The target is a density of 5.1 g/cm³ ± 0.2 g/cm³. Among 16 crystals that contain copper, candidates are calculated one by one using SevenNet-l3i5 (SevenNet 0.13.0). For guidance, the already known mean atomic mass of the candidates is tabulated below.

| candidate | structure | mean atomic mass (u) |
|---|---|---|
| Al2TlCuO4 | P-6m2 | 48.2 |
| CuAgGeSe3 | Cm | 80.2 |
| NiCuAgPd | Cm | 84.1 |
| GaInCu2O4 | P-3m1 | 47.0 |
| Cu2ZnSnSe4 | I-42m | 78.4 |
| SrCaCu2O4 | P4/mmm | 39.8 |
| Al2CuAuO4 | P-6m2 | 47.3 |
| NiCu2Ag3Sn2 | R3m | 93.4 |
| GdCu5 | P6/mmm | 79.2 |
| Zn3Cu2O5 | Imm2 | 40.3 |
| YInCu2 | Heusler | 82.7 |
| Al2Cu2Pt | R3m | 75.2 |
| K2CuSbCl6 | Fm-3m | 47.6 |
| SrCu2Sb2 | P-3m1 | 91.6 |
| FeCu2GeS4 | I-42m | 48.0 |
| GaCuSe2 | P6_3/mmc | 72.8 |

For crystals that contain copper, a higher density is mostly found together with a higher mean atomic mass, according to earlier results. Candidates are chosen accordingly.

1. Starting with Al2Cu2Pt, the density is 8.9 g/cm³.
2. This is above the target, so the next candidate has a lower mean atomic mass: Zn3Cu2O5, with a mean atomic mass of 40.3 u. It gives 5.5 g/cm³.
3. Since the result is too high, the next candidate has a lower mean atomic mass. SrCaCu2O4, with 39.8 u, gives 5.2 g/cm³.

The crystal therefore matches the target of 5.1 g/cm³ within tolerance, after three runs.